### Setting the minimum direct gap of MgO (rock salt) by varying the thickness of a film with (001) faces

Calculations with LDA (VWN) in FLEUR are used to find the thickness of a film with (001) faces at which MgO (rock salt) has a minimum direct gap of 3.35 eV, to within 0.02 eV. Prior to these calculations, the structures had been relaxed with PBE. No settings other than 4.3, 8.5, 12.8 and 17 Å were considered in the runs.

A first run at 12.8 Å gives 3.65 eV. With the value too high and only one run available, the direction is unknown. A second run is therefore made at 17 Å, giving 3.69 eV.

A step in the wrong direction was made, and the search therefore continues at 8.5 Å, on the other side, giving 3.56 eV. The direction was correct, though the target was not yet reached. At 4.3 Å, further along, 3.34 eV is obtained. The target is thus met within the tolerance after four runs.